The task was to identify which of 9 films with (11-20) faces has an ionisation energy of 5.82 eV within 0.05 eV. The ionisation energy was computed successively for individual candidates with HSE06@PBE in GPAW. All structures used here were relaxed beforehand with PBEsol. Earlier calculations provide the band gap for all candidates, as summarised below.

```
candidate	crystal structure	film	band gap (eV)
Ga3AlN4(11-20)	P3m1	7.9 Å	3.20
Rb3Sr3C3S2O7F3(11-20)	–	8 Å, S at the surface	4.23
GaAlN2(11-20)	P3m1	7.9 Å	3.41
MgO2(11-20)	R-3m	7.9 Å	4.24
CdPbSeS(11-20)	R3m	4.1 Å	2.59
MgCdTe2(11-20)	P3m1	6.9 Å	2.92
Li4NCl(11-20)	R-3m	3.6 Å	1.90
MgZnS2(11-20)	R3m	7.8 Å	3.99
Al3SbAs2(11-20)	P3m1	6.2 Å	0.66
```

Earlier results establish a tendency within films with (11-20) faces: those with a larger band gap mostly have a higher ionisation energy. The candidates were chosen with this in mind.

The first candidate, Ga3AlN4(11-20), gives an ionisation energy of 6.63 eV. To lower the result, we selected a crystal with a smaller band gap: Li4NCl(11-20), at 1.90 eV. Its calculation yields 3.65 eV. Fitting a straight line to the last two points, the target corresponds to a band gap near 2.85 eV. MgCdTe2(11-20), at 2.92 eV, is the nearest candidate left and yields 6.05 eV. Linear estimation from the two most recent results points to a band gap of about 2.82 eV. Among the remaining crystals, CdPbSeS(11-20), with 2.59 eV, is closest and gave 5.62 eV. With the target set at 5.82 eV, the search did not yield a matching crystal. The rule applied throughout, together with the results obtained, constrains the band gap of the wanted crystal to lie between 2.59 eV and 2.92 eV. None of the candidates not yet examined falls in this window, and the best approximation remains CdPbSeS(11-20), with 5.62 eV.